At which strain along [110] under uniaxial stress does the density of Al7NiPt2Ru4 (P4mm) reach 9.345 g/cm³, within 0.005 g/cm³? This is determined here through r2SCAN calculations in VASP. The runs were restricted to -2.4, -1.6, -0.8 and 0 %, and no other settings can be evaluated.

The first run, at −0.8 %, gives 9.310 g/cm³. At this stage the result is too low. It is known that stretching a crystal usually lowers its density. The search therefore moves to −2.4 %, where the value is 9.381 g/cm³.

From the last two runs, a linear estimate puts the target at approximately −1.59 %. The nearest setting that can be used is −1.6 %, which gives 9.346 g/cm³. This lies within the tolerance, and the search ends here.